Our task is to locate the strain along [001] under uniaxial stress that brings the transverse strain of BaSrNiWO6 (F-43m) to -0.22 %, within 0.05 %, by means of r2SCAN calculations in VASP. The admissible settings for a run are -1.6, -0.8, +0.8 and +1.6 %. No other values can be treated.

Starting at -1.6 %, we obtain 0.49 %. Because a crystal that is stretched in one direction usually shrinks across it, a result that is too high tells us on which side of the current setting to look. The next run uses -0.8 % and yields 0.24 %. From a linear estimate based on the last two runs, the target should be reached at about +0.67 %. The run at +0.8 %, the nearest possible setting, gives -0.24 %. The result is within the tolerance, so the target of -0.22 % is met and no further runs are needed.